**Search among crystals that contain cobalt for a crystal with a prescribed density of states near the Fermi level**

The question addressed was which of 8 crystals that contain cobalt attains a density of states near the Fermi level of 0.745 states/eV per atom, within 0.020 states/eV per atom. The density of states near the Fermi level was calculated successively for single candidates, using rev-vdW-DF2 with VASP. The crystal structures had been relaxed beforehand with r2SCAN. The mean atomic mass was available for every candidate in advance and is tabulated below.

```
candidate      structure  mean atomic mass (u)
FeCo4Ni4          I4/mmm                 58.48
Al4CoNiRu2        I4/mmm                 53.46
CoNi2PdSi4            Pm                 49.38
Nb3Co3Si2GeSn         Pm                 70.30
V2CoSe4             C2/m                 68.10
Co7Ir3              P3m1                 98.92
Co2Sn3Pb            Fmm2                113.53
Co4W                I4/m                 83.91
```

Since, for crystals that contain cobalt, a higher mean atomic mass has mostly been accompanied by a higher density of states near the Fermi level in earlier results, candidates are chosen with this in view.

1. Co4W was calculated first, yielding a density of states near the Fermi level of 1.347 states/eV per atom.
2. The value exceeds the target. Accordingly, CoNi2PdSi4, whose mean atomic mass is lower at 49.38 u, was calculated next and yielded 0.265 states/eV per atom.
3. A linear estimate from the last two results placed the target at a mean atomic mass of about 64.70 u. The nearest candidate left was V2CoSe4 (68.10 u), which gave 0.755 states/eV per atom.

The target of 0.745 states/eV per atom is met by V2CoSe4, with 0.755 states/eV per atom. The search required three runs.